The task is to find, among 10 films with (11-20) faces, one with an ionisation energy of 5.901 eV ± 0.040 eV. Candidates are calculated one by one with LDA in CP2K 2026.2. All calculations start from structures relaxed with PBE.

Earlier calculations give the band gap for each candidate. They are listed below.

| candidate | crystal structure | film | band gap (eV) |
|---|---|---|---|
| Al2Ga2SbAs3(11-20) | R3m | 4.2 Å | 1.62 |
| Al2SbP(11-20) | R3m | 4.1 Å | 1.85 |
| GaAlP2(11-20) | P3m1 | 5.8 Å | 1.09 |
| MgZnO2(11-20) | R3m | 6.5 Å | 1.88 |
| Zn2Hg2TeSe2S(11-20) | R3m | 4.3 Å | 1.72 |
| YSc2AlN4(11-20) | R3m | 6.4 Å | 1.22 |
| Al2Ga3Sb3As2(11-20) | R3m | 8.5 Å | 0.83 |
| Cd3SeS2(11-20) | P3m1 | 8.5 Å | 1.41 |
| ZnS(11-20) | R3m | 7.7 Å | 2.41 |
| In3AsP2(11-20) | P3m1 | 8.5 Å | 0.97 |

Earlier results for films with (11-20) faces show that a larger band gap mostly goes with a higher ionisation energy. This guides the choice among the candidates.

The first calculation, for YSc2AlN4(11-20), gives 3.822 eV. This is below the target. A candidate with a larger band gap is needed, and ZnS(11-20) (2.41 eV) is chosen. It gives 6.225 eV. Since this exceeds the target, the search moves to a smaller band gap. MgZnO2(11-20) has 1.88 eV and gives 5.889 eV. This is the crystal that was sought. The search ends.